The task is to find the strain along [010] under uniaxial stress at which ScAlGaInO6 (Cm) has a minimum direct gap of 2.864 eV. A deviation of 0.007 eV is allowed. Each run uses PBEsol in VASP. The calculations can be done only at -0.8, 0, +0.8 and +1.6 %.

At 0 %, the first run gives 2.913 eV. Too high so far. A single run cannot show the direction. We therefore try +1.6 %, which gives 2.820 eV. By a straight line through the last two points, the target lies at about +0.84 %. We run at +0.8 %, the nearest setting. This gives 2.868 eV. The result agrees with 2.864 eV within the tolerance. The search ends after three runs.